The task is to locate the pressure at which LaAsO4 (I4_1/amd) reaches a static permittivity of 9.73, with a tolerance of 0.02. Calculations were done with LDA in the unnamed code. Runs are available only at 0, 4, 8, 12 and 16 GPa.

At 0 GPa, the starting point, the result is 10.57.

The first run used the setting at one end of the range, and its value came out too high. Only settings on one side remain, so 4 GPa is next. It gives 10.17.

Drawing a straight line through the last two results puts the target near 8.4 GPa. At 8 GPa, the nearest setting available, the result is 9.93.

On a linear estimate the target lies at about 11.3 GPa. Running at the nearest available setting, 12 GPa, yields 9.79.

The last step went the right way but not far enough, so 16 GPa, further on, is next. It gives 9.73.

This lies within tolerance of the target of 9.73, and the search ends after five runs.